It was to be found which of 9 crystals of space group P4/mmm reaches a mean nearest-neighbour distance of 2.555 Å, within 0.020 Å. For this, the candidates were calculated one at a time with WC, using SIESTA.

The following table lists the mean atomic mass of each candidate, as already known:

```
candidate  mean atomic mass (u)
Sr2TiNbO6                    41
CoSi                         44
Ga2TeS                       75
Sr2TiTaO6                    50
Sr2TiVO6                     37
KSrNb2O6                     41
LaYN2                        64
Sr2NbBiO6                    57
ZnPd                         86
```

The candidates were chosen with the help of earlier results for crystals of space group P4/mmm, in which a higher mean atomic mass mostly goes together with a larger mean nearest-neighbour distance.

The search was started with KSrNb2O6, which gave 2.165 Å.

Too low a result was obtained, and the next candidate, LaYN2, was picked for its higher mean atomic mass of 64 u. Its result is 2.545 Å.

The target of 2.555 Å is met within the tolerance, so this crystal is the one that was sought.